## Screening crystals that contain scandium for a set formation energy

Which of 9 crystals that contain scandium has a formation energy of −0.53 eV/atom, within 0.10 eV/atom? We calculate the formation energy of one candidate at a time with SevenNet-l3i5 in SevenNet 0.13.0. The following table collects the mean nearest-neighbour distance of each candidate, as known from earlier calculations.

```
candidate     structure  mean nearest-neighbour distance (Å)
ScBiO3              R32                               2.1904
La2YScBe4O10         P1                               1.7651
MgSc2O4             R3m                               2.0347
Y6ScGaN8           C2/m                               2.3707
NaLiSc4Au2O8        P-1                               2.0345
ScNbFeRu           P4mm                               2.6826
YSc2N3           P2_1/m                               2.2701
Sc4GeSnTe8         C222                               2.9180
ScZn          CsCl type                               2.9010
```

Earlier data on crystals that contain scandium suggest that the mean nearest-neighbour distance and the formation energy rise together: a larger mean nearest-neighbour distance mostly comes with a higher formation energy. The choice of candidates follows this.

The first candidate is YSc2N3, and its formation energy comes out at −1.83 eV/atom.

Since the value lies below the target, we choose ScNbFeRu for its larger mean nearest-neighbour distance, 2.6826 Å. Its result is −0.32 eV/atom.

Too high. We turn to Y6ScGaN8, whose mean nearest-neighbour distance is smaller at 2.3707 Å, and obtain −1.49 eV/atom.

After three runs, the search ends without a match. The results so far and the rule that guides the search put the mean nearest-neighbour distance of the wanted crystal between 2.3707 Å and 2.6826 Å, yet none of the untried candidates falls in that range. The closest result belongs to ScNbFeRu, at −0.32 eV/atom.